The search concerned TaNb2N3 (C2/m): at which pressure would its mean nearest-neighbour distance be 2.173 Å, within 0.001 Å? It was carried out with PBE in VASP. Only the settings 0, 2.5, 5 and 7.5 GPa were open to calculation.

Starting at 0 GPa, the calculation gave 2.184 Å. The value obtained so far was too high. Since pressure usually brings the atoms closer together, the next run used 2.5 GPa, which gave 2.178 Å. A linear estimate from the last two runs placed the target near 4.6 GPa. The run was made at the nearest available setting, 5 GPa, and gave 2.173 Å. With this value inside the tolerance, the search was complete after three runs.